Using LDA in SIESTA, I searched 13 films with (100) faces that contain oxygen for an electron affinity of 3.8 eV, within 0.1 eV, one calculation at a time. I used crystal structures that had already been relaxed with PBE.

For each candidate, the band gap is known from earlier calculations. Here are the values.

```
candidate     crystal structure    film  band gap (eV)
HfWO4(100)                  P-1   5.0 Å           0.35
TiWO5(100)               Pmn2_1   5.7 Å           1.70
SnSiO4(100)             P-42_1m   4.5 Å           2.37
CdSiO3(100)                C2/m   6.7 Å           2.20
YZnAsO(100)              P4/nmm   5.9 Å           0.46
SnO2(100)              P4_2/nmc  10.8 Å           0.22
In2O3(100)                 C2/m  12.9 Å           0.72
HfO2(100)              P4_2/nmc   3.6 Å           3.84
AlGaO3(100)                C2/m   5.9 Å           2.82
Mg3ZnO4(100)             I4/mmm   4.3 Å           2.50
AlInO3(100)                C2/m  19.2 Å           2.20
YClO(100)                P4/nmm   5.9 Å           3.21
CaZrO3(100)                Pnma   5.8 Å           3.65
```

Earlier results for films with (100) faces that contain oxygen show that those with a larger band gap mostly have a smaller electron affinity, and I used this to guide my choice.

First up is CaZrO3(100), with an electron affinity of 1.9 eV. Since the value is too low, I chose CdSiO3(100), with a band gap of 2.20 eV, which is smaller. The result is 5.2 eV. Fitting a straight line to the last two results suggests a band gap of about 2.82 eV. The nearest remaining candidate, AlGaO3(100) with 2.82 eV, gives 4.4 eV. A straight line through the last two results puts the target at a band gap of about 3.29 eV. Of the remaining candidates, YClO(100) comes nearest (3.21 eV), and it gives 3.4 eV. After four runs, the search ends without a match. Going by the results so far and the rule I used to steer the search, the crystal I was after should have a band gap between 2.82 eV and 3.21 eV. Yet none of the candidates I had not tried falls in that range. The closest I came was YClO(100), at 3.4 eV.